Tuning the minimum direct gap of Al4Sb2AsP (Pm) by pressure

This protocol describes a search for the pressure at which the minimum direct gap of Al4Sb2AsP (Pm) equals 0.982 eV within 0.010 eV. All runs use MS2 in GPAW 26.7.0. The calculations used structures that had first been relaxed with PBE. Keep in mind that calculations are possible at 0, 1.5, 3 and 4.5 GPa and at no other settings.

We start at 0 GPa and obtain 1.121 eV. Because the opening run was made at an extreme setting and already gave a value that is too high, the search can only move in one direction. We continue with 3 GPa, which yields 0.986 eV. The result is within the tolerance, which completes the search. In total we made two runs.